Tuning the volume per atom of InAgPBr (P2/m) through the pressure

The question here is at which pressure the volume per atom of InAgPBr (P2/m) comes to 20.0 Å³, to within 0.1 Å³. Calculations with PET-OMAD-S in UPET 0.3.1 are used to find it. Calculations can be run only at the settings 0, 1.5, 3 and 6 GPa.

We begin at 0 GPa, which gives 21.7 Å³. We know that pressure lowers the volume per atom. With the current value too high, this points to 1.5 GPa as the next setting, and the run there gives 21.2 Å³. By a linear estimate through the last two runs, the target lies near 5.1 GPa. The run at 6 GPa, the nearest available setting, gives 20.0 Å³. This value is close enough to the target, so the search is finished.